Tuning the density of HfNbGe2O8 (C222) by strain along [010] under uniaxial stress

We search for the strain along [010] under uniaxial stress at which the density of HfNbGe2O8 (C222) reaches 5.875 g/cm³ within 0.007 g/cm³, computing each run with PET-OMat-S in UPET. We restrict the calculations to the settings -2.4, -1.2, 0, +1.2 and +2.4 %, since the setup admits no others.

Starting at 0 %, we find 5.920 g/cm³. The current value is too high. Since stretching a crystal usually lowers its density, the search moves to +2.4 %, which gives 5.854 g/cm³.

A straight line through the last two runs reaches the target at about +1.6 %. The nearest available setting is +1.2 %, and it gives 5.887 g/cm³. Neither +1.2 % nor +2.4 % gives a result within the tolerance, although the target of 5.875 g/cm³ lies between them and no setting exists in between. The closer of the two is +1.2 % with 5.887 g/cm³. Drawing a straight line between both results, we estimate +1.6 %.